This search seeks the pressure for which TaB2 (P6/mmm) has a density of 12.755 g/cm³, with a tolerance of 0.020 g/cm³. Each run is a PBEsol calculation performed in CP2K. Within this study, a crystal can be evaluated at 0, 2, 4 and 8 GPa only.

The search begins at 0 GPa, where the result is 12.440 g/cm³. So far the value is too low. It is known that pressure raises the density. The search therefore moves to 4 GPa, and the result is 12.595 g/cm³. The last two results, joined by a straight line, point to about 8.1 GPa. Calculation at the nearest available setting, 8 GPa, returns 12.744 g/cm³. This agrees with the target of 12.755 g/cm³ within the tolerance, and the search ends after three runs.